Calculations at the PBE+D3(BJ) level in VASP 6.6.1 are used here to find at which biaxial strain in the (0001) plane the mean nearest-neighbour distance of Ga2TeSe (R3m) equals 2.500 Å, within 0.001 Å. Runs are possible only at the following settings: -2, -1, 0, +1 and +2 %.

The first run, at +2 %, gives 2.526 Å. So far the result is too high. It is known that stretching a crystal usually moves its atoms apart. Following this, the search moves to +1 % and obtains 2.519 Å. From the last two runs, a straight line puts the target at about −1.7 %. Closest to that is −2 %, with a result of 2.500 Å. Here the result falls within the tolerance around the target 2.500 Å, and the search ends.